## Search over biaxial strain in the (001) plane for the target density of TiSiGe (F222)

At what biaxial strain in the (001) plane does the density of TiSiGe (F222) reach 5.57 g/cm³, within 0.01 g/cm³? Calculations with PBEsol in VASP were used to find out. Calculations are available only at the following settings: -1, -0.5, 0, +0.5 and +1 %.

A first calculation at 0 % yields 5.62 g/cm³. The value so far is too high. Since stretching a crystal usually lowers its density, the next setting to try is +0.5 %, which gives 5.57 g/cm³. That meets the target within the tolerance, which ends the search after two runs.